The task is to find which of 8 crystals that contain bismuth has a band gap of 1.377 eV, within 0.050 eV. We calculate the band gap for one candidate at a time with SCAN in GPAW. Before running these calculations, we relaxed all structures with PBE+D3(BJ). Each candidate comes with a known mean atomic mass, listed below.

```
candidate,structure,mean atomic mass (u)
ScBi2SbTe6,Cm,135.0
NbBiTe4,P-6m2,135.4
GaBiCS,R3m,80.7
TaBiTe4,P-6m2,150.1
BiSbTe4,P-6m2,140.2
VBiSe2S2,Pm,80.3
YBiSe2S,R3m,97.6
Bi2Sb2Te2SeS3,Cm,109.2
```

Earlier results for crystals that contain bismuth show that those with a higher mean atomic mass mostly have a smaller band gap. We use this to guide the choice.

We start with NbBiTe4, which gives 0.000 eV.

To bring the result up, we choose GaBiCS, whose mean atomic mass of 80.7 u is lower. Its result is 1.406 eV.

With this result, the crystal we were after has been found.